In this example we had 10 crystals of space group P-42m and wanted to find one with a mean nearest-neighbour distance of 1.68 Å, within 0.02 Å. We calculated the mean nearest-neighbour distance with LDA in CP2K, one candidate at a time.

The mean atomic mass of each candidate was known beforehand and is listed below.

| candidate | mean atomic mass (u) |
|---|---|
| Si5GeC2 | 30 |
| Si5Ge2C | 37 |
| AlGaB2P4 | 30 |
| Al2InAsN4 | 37 |
| Ga2InSbN4 | 54 |
| Ga2In2Sb3P | 96 |
| AlGaB2As4 | 52 |
| Al4SbAs2P | 51 |
| Zn5CdAs4 | 74 |
| AlGaB2N4 | 22 |

Our choice was guided by earlier results for crystals of space group P-42m. In those, a higher mean atomic mass had mostly come with a larger mean nearest-neighbour distance.

As the first candidate we took Al4SbAs2P. The result was 2.43 Å.

We were above the target. Following the rule of thumb, we tried AlGaB2N4, whose mean atomic mass of 22 u is lower. The result was 1.69 Å.

AlGaB2N4 met the target with 1.69 Å. This took two runs in total.